### Solution: a crystal among crystals that contain tin with a set Debye temperature

Which of 10 crystals that contain tin has a Debye temperature of 593 K, within 9 K? The Debye temperature is calculated with PET-OMat-S in UPET, one candidate at a time.

The table below lists the mean nearest-neighbour distance of every candidate, taken from earlier calculations.

| candidate | mean nearest-neighbour distance (Å) |
|---|---|
| GeSnPbC (Pmm2) | 2.393 |
| Sr4Ca4GeSn3 (Pm) | 3.246 |
| SiGe2Sn3C2 (Cmm2) | 2.185 |
| SnPb4TeSe4 (R3m) | 3.091 |
| BaSrSn (half-Heusler) | 3.572 |
| Si8GeSn3 (P1) | 2.425 |
| ZnNiSn2 (P-3m1) | 2.587 |
| SiGe3Sn3C (R3m) | 2.279 |
| Zn4Si2GeSnN8 (P1) | 1.858 |
| GaCuAg5Sn (Amm2) | 2.878 |

For crystals that contain tin, earlier results show that mean nearest-neighbour distance and Debye temperature mostly move in opposite directions: a larger mean nearest-neighbour distance usually means a lower Debye temperature. The choice follows from this.

We begin with Si8GeSn3. Its Debye temperature comes out as 388 K.

Too low. A smaller mean nearest-neighbour distance should help, so the next candidate is SiGe2Sn3C2, with a mean nearest-neighbour distance of 2.185 Å. It gives 212 K.

The result for SiGe2Sn3C2 moved away from the target, against the rule of thumb, so the mean nearest-neighbour distance is not all that counts. The search continues. Since the value is too low, we choose Zn4Si2GeSnN8, whose mean nearest-neighbour distance is smaller, at 1.858 Å. Its result is 597 K.

The search is therefore complete after three runs, and this crystal is the answer.